This search concerns GeO2 (rutile): which thickness of a film with (100) faces brings its minimum direct gap to 3.189 eV, within 0.020 eV? Each run is a calculation with r2SCAN in the unnamed plane-wave code. Runs can be carried out at the following settings only: 6.6, 8.9, 11.1 and 13.3 Å.

The initial run at 11.1 Å gives a value of 2.904 eV.

This is too low. One run does not show which direction to take, so a second run is made at 6.6 Å. It gives 3.193 eV.

This value meets the tolerance, and no further runs are needed.